Picking out one of the crystals that contain indium by its band gap

Let's find which of 9 crystals that contain indium reaches a band gap of 1.202 eV, within 0.060 eV. The band gap of each candidate comes from PBE in CP2K, one at a time. One thing to keep in mind: the structures were relaxed beforehand with a different method, PBEsol. The mean atomic mass of every candidate is known in advance, so here it is.

| candidate | mean atomic mass (u) |
|---|---|
| Al7InN8 (P3m1) | 26 |
| Al2GaInBAs5 (R3m) | 62 |
| InCuAu2 (P3m1) | 143 |
| Al4GaInP6 (P3m1) | 40 |
| ScIn2N3 (P-3m1) | 53 |
| ZnIn4CdSe8 (C2) | 91 |
| Al4InBN6 (Cm) | 26 |
| Y3ScAl4In4N12 (P3m1) | 44 |
| In3Ni6CuAu2 (Pmm2) | 96 |

Among crystals that contain indium, a higher mean atomic mass has mostly gone with a smaller band gap in earlier results, so we can use the mean atomic mass as a guide. The first candidate is In3Ni6CuAu2, which gives 0.000 eV. Too low. We go to a lower mean atomic mass and take Al4GaInP6, whose mean atomic mass is 40 u. That gives 1.220 eV. That meets the target of 1.202 eV within the tolerance, so this crystal is the answer. The search took two runs.